**Identification of a crystal with a prescribed band gap among crystals of space group R3m that contain sulfur**

To identify which of 14 crystals of space group R3m that contain sulfur reaches a band gap of 1.3 eV within 0.1 eV, the band gap is calculated candidate by candidate with r2SCAN as implemented in the unnamed code. The geometries used here had been obtained beforehand by relaxation with PBEsol.

Each candidate's mean atomic mass, already known, is given in the table below.

```
candidate,mean atomic mass (u)
MnCdSeS,69.6
Zn4CdS5,53.4
CrCdSeS,68.9
Mg5Zn3S8,35.9
Cd5Se2S3,81.6
Sn4Se7S,88.3
Hg5Se2S3,125.7
MgZn4Se4S,63.4
Zn5Se2S3,58.1
Hg5Te2Se2S,144.8
RbYb2TlSe2S2,107.3
GeSn4Te2S3,89.9
Sn4SeS7,64.9
GeSnSeS,75.6
```

The choice of candidates was guided by earlier results for crystals of space group R3m that contain sulfur, according to which those with a higher mean atomic mass mostly show a smaller band gap.

The search is begun with Hg5Se2S3, giving 0.0 eV.

The value is too low, and Cd5Se2S3, having a lower mean atomic mass of 81.6 u, is therefore examined. It gives 1.2 eV.

This crystal meets the target within the tolerance and is thus the one being looked for.